**Finding the biaxial strain in the (001) plane that gives WMoO6 (P4mm) a chosen maximum zone-centre phonon frequency without LO shift**

At what biaxial strain in the (001) plane does the maximum zone-centre phonon frequency without LO shift of WMoO6 (P4mm) come to 1029 cm⁻¹, within 5 cm⁻¹? To answer this, we carried out PBE calculations with VASP. The setting can take only the values -1.5, -0.75, 0, +0.75 and +1.5 %, and no other values were available for the calculations.

The search begins at 0 %, with a result of 985 cm⁻¹.

The result is too low, but with only one point the direction of change is unknown. A second run at −1.5 % gives 1029 cm⁻¹.

With this, the target of 1029 cm⁻¹ is met within the tolerance, and the search is finished after two runs.